This search looks through 14 films that contain indium for an ionisation energy of 5.99 eV, within 0.08 eV. I ran HSE06@PBE calculations in GPAW for one candidate after another. All structures used here had first been relaxed with PBEsol. Earlier calculations provide the band gap for all candidates. I list them here.

```
candidate        crystal structure                     film  band gap (eV)
NaInSe2(11-20)                R-3m                    7.9 Å            2.6
AlInAsP(11-20)                P3m1                    6.1 Å            1.5
In2AsP(110)                  I-42d                    8.5 Å            1.6
GaIn3As2P2(010)                 Cm                    6.2 Å            1.0
InAlN2(100)                 Pmn2_1                    4.9 Å            1.8
Al2InAsP2(100)                Imm2                    4.0 Å            2.7
In2S3(0001)                   R-3c                    8.8 Å            2.7
AlInAs2(11-20)                 R3m                    4.2 Å            2.4
Al8In2O15(0001)                  –  11 Å, In at the surface            3.7
Al3InN4(11-20)                P3m1                    4.8 Å            2.3
GaInO3(100)                   C2/m                   12.7 Å            3.4
Ga4InAs2P3(010)                 Cm                    5.9 Å            1.0
InTlSe2(101)                I4/mcm                   10.4 Å            1.8
InBiS3(010)                 P2_1/m                    7.7 Å            2.5
```

Among films that contain indium, earlier results indicate that a larger band gap usually comes with a higher ionisation energy. This tells me which candidate to try. Starting candidate: In2AsP(110), result 5.39 eV. Since the value falls short of the target, I took Al3InN4(11-20), whose band gap is larger at 2.3 eV. The result was 6.08 eV. To bring the value down, I picked InAlN2(100), with a smaller band gap (1.8 eV), and got 6.01 eV. For InAlN2(100) I obtained 6.01 eV, which meets the target. In total I needed three runs.